The question was what biaxial strain in the (001) plane brings the minimum direct gap of ZnTe (zinc blende) to 0.991 eV, give or take 0.007 eV. I searched for the answer with PBE in Quantum ESPRESSO 7.5. Any run I do has to be at one of -0.75, 0, +0.75 and +1.5 %, as no other settings are possible.

Starting at 0 %, I got a value of 1.063 eV. The value was above the target. Since a single run doesn't show the direction, I made a second one at +1.5 %, which gave 0.927 eV. From a linear estimate based on the last two results, the target should lie near +0.79 %. I ran the closest available setting, +0.75 %, and got 0.994 eV. That falls within the tolerance, so I did not need further runs. It took three runs in all.